Among 11 crystals of four elements, which one has a volume per atom of 12.6 Å³ to within 0.3 Å³? I find out by calculating candidates one by one with PBE+U, in VASP. The mean atomic mass of each candidate is already known and is listed below.

| candidate | structure | mean atomic mass (u) |
|---|---|---|
| CsHfCoO4 | Imm2 | 62 |
| SmVPb2O6 | C2/c | 71 |
| CaLaCr2O6 | Pc | 38 |
| Cs2SrV4O12 | P4/mmm | 39 |
| LaV4Ag3O12 | C2/m | 43 |
| Zn3InFeO6 | Cm | 42 |
| Sr2Cr4O9F2 | C2/m | 33 |
| Ba2VCrO6 | Fm-3m | 47 |
| NiAg2GeO4 | Pc | 51 |
| Sr4FeRuO8 | Cmmm | 45 |
| Li3LuV4O12 | P1 | 30 |

The choice is guided by a trend seen earlier for crystals of four elements. Where the mean atomic mass is higher, the volume per atom is mostly larger as well.

1. I start with Sr2Cr4O9F2 and obtain 11.9 Å³.
2. That is too low, so I turn to a crystal with a higher mean atomic mass: CaLaCr2O6, whose mean atomic mass is 38 u. It gives 11.6 Å³.
3. This goes against the rule: CaLaCr2O6 lies further from the target than before. So mean atomic mass alone does not settle the matter, and I continue. Since the result lies below the target, I choose a candidate with a higher mean atomic mass. It is Zn3InFeO6 (42 u), and the result is 12.4 Å³.

The search is complete after three runs, since this is the crystal sought.